Target for GaAlN2 (P3m1): a volume per atom of 10.99 Å³, within 0.02 Å³. I change the strain along [0001] under uniaxial stress and calculate each setting with PBEsol in VASP. The settings open to me are -2.4, -1.2, 0, +1.2 and +2.4 %, and nothing else.

The first run, at 0 %, gives 10.92 Å³. Result is too low. From physics, stretching a crystal usually gives it more volume. Next I ran +2.4 %, and it gave 11.09 Å³. A straight line through the last two runs reaches the target at about +1.0 %. The nearest setting available is +1.2 %, which gives 11.00 Å³. This is within tolerance, so the search ends after three runs.

I list every run so far below, in the order in which it was made.

```
strain (%)  volume per atom (Å³)
0                          10.92
2.4                        11.09
1.2                        11.00
```